Screening crystals of space group I-4m2 for a target volume per atom

Goal: find which of 14 crystals of space group I-4m2 has a volume per atom of 27.5 Å³, within 0.6 Å³. We calculate the volume per atom one candidate at a time with vdW-DF-cx in SIESTA.

The mean atomic mass is already known for every candidate:

```
candidate  mean atomic mass (u)
Al3SbAs2                     59
Sc2H2C                       21
In2H2C                       49
SnBN2Cl                      39
HfBN2Cl                      51
Y2H2C                        38
Ge2Sn3C                      86
Cd2HgSe3                    110
ZrTiO4                       34
Cu4SiGeO8                    34
Ge2Pb3C                     130
Ge2Sn                        88
La2H2C                       58
Si3Ge2C                      40
```

Earlier results for crystals of space group I-4m2 show that those with a higher mean atomic mass mostly have a larger volume per atom. This guides the choice of candidates.

Starting candidate Sc2H2C. Result: 16.8 Å³. Too low. We pick Ge2Sn3C with a higher mean atomic mass of 86 u and obtain 24.8 Å³. The linear estimate from the last two results points to a mean atomic mass near 108 u. The closest remaining candidate is Cd2HgSe3, at 110 u. Result: 29.5 Å³. From the last two results, a straight line places the target at a mean atomic mass of about 100 u. Ge2Sn, with 88 u, lies closest and yields 27.6 Å³. The result meets the target of 27.5 Å³, so this crystal is the answer.